Screening of crystals that contain phosphorus by volume per atom

The task is to find which of 11 crystals that contain phosphorus has a volume per atom of 19.76 Å³, within 0.20 Å³. The volume per atom is calculated for one candidate at a time with rVV10 in the unnamed plane-wave code. The mean atomic mass is already known for every candidate and is listed below.

```
candidate	structure	mean atomic mass (u)
ScBP2	P-3m1	29.4
ZnSiP2	P3m1	38.9
Mn2PBr	P3m1	55.2
P2H2C9S2Cl2	P-1	18.1
BP	R3m	20.9
AlB5PN5	P3m1	15.2
GaBP2	P-6m2	35.6
AgBP2S6	C2	37.3
AlB3P4	C2/m	22.9
Al2In2P3N	Pmm2	48.8
AlB5P6	P-62m	22.2
```

Previous results for crystals that contain phosphorus point to a common tendency, namely that a higher mean atomic mass mostly accompanies a larger volume per atom. This informs the choice. The first calculation, for Mn2PBr, yielded 22.37 Å³. The value lies above the target. The next calculation was for Al2In2P3N, which has a lower mean atomic mass (48.8 u), and the result was 20.63 Å³. The result exceeds the target. The next candidate is therefore ZnSiP2, whose mean atomic mass is lower at 38.9 u. Its result was 19.80 Å³. The result matches the target of 19.76 Å³, so this is the crystal that was looked for. The search took three runs.